How we picked a crystal by its minimum direct gap from crystals of space group C2/m

We had 12 crystals of space group C2/m and wanted one with a minimum direct gap of 3.0 eV, give or take 0.2 eV. Each candidate took its own LDA calculation in SIESTA, one after the other. The table below gave the formation energy for every candidate, taken from earlier calculations.

```json
[
  {"candidate": "HfTi3O8", "formation energy (eV/atom)": -3.7269},
  {"candidate": "Sr2TiSnO6", "formation energy (eV/atom)": -3.1732},
  {"candidate": "AgBiO2", "formation energy (eV/atom)": -0.8934},
  {"candidate": "ZrO2", "formation energy (eV/atom)": -3.8114},
  {"candidate": "InB3N4", "formation energy (eV/atom)": -1.0152},
  {"candidate": "HfO2", "formation energy (eV/atom)": -3.9246},
  {"candidate": "MgZn6O7", "formation energy (eV/atom)": -1.9186},
  {"candidate": "ZrHf2S6", "formation energy (eV/atom)": -1.7887},
  {"candidate": "YAl2InN4", "formation energy (eV/atom)": -1.3843},
  {"candidate": "TiO2", "formation energy (eV/atom)": -3.5320},
  {"candidate": "GaTe", "formation energy (eV/atom)": -0.3116},
  {"candidate": "Sc2Si2O7", "formation energy (eV/atom)": -3.5709}
]
```

Among crystals of space group C2/m, earlier results showed a higher formation energy mostly going with a smaller minimum direct gap, and that guided which candidate we picked.

First up was AgBiO2. Its minimum direct gap was 1.7 eV. Since the result was below the target, we moved to a lower formation energy and took MgZn6O7 (−1.9186 eV/atom), which gave 1.6 eV. Against the rule, MgZn6O7 ended up further from the target, a reminder that formation energy was not everything. We carried on. To bring the value up, the next pick had a lower formation energy. It was Sr2TiSnO6, whose formation energy was −3.1732 eV/atom, and the result was 3.0 eV. That matched 3.0 eV, which made this the crystal we had been after.